Reaching a target Fermi velocity in VWN2 (Imm2) by adjusting the biaxial strain in the (010) plane

The target is a Fermi velocity of 4.42 ×10⁵ m/s for VWN2 (Imm2), with a tolerance of 0.04 ×10⁵ m/s. Runs with rev-vdW-DF2 in CP2K are made at different values of the biaxial strain in the (010) plane until it is met. All calculations start from structures that had been relaxed with PBEsol. The accessible settings are limited to -2, -1, 0, +1 and +2 %.

The initial run is made at 0 % and gives 3.98 ×10⁵ m/s.

The value so far falls short of the target. To find the direction, a second run is made at -1 %, which gives 4.21 ×10⁵ m/s.

The last two runs define a straight line that meets the target at roughly -1.9 %. The setting -2 % lies closest to this. It gives 4.42 ×10⁵ m/s.

The target of 4.42 ×10⁵ m/s is thus met within the tolerance. The search ends after three runs.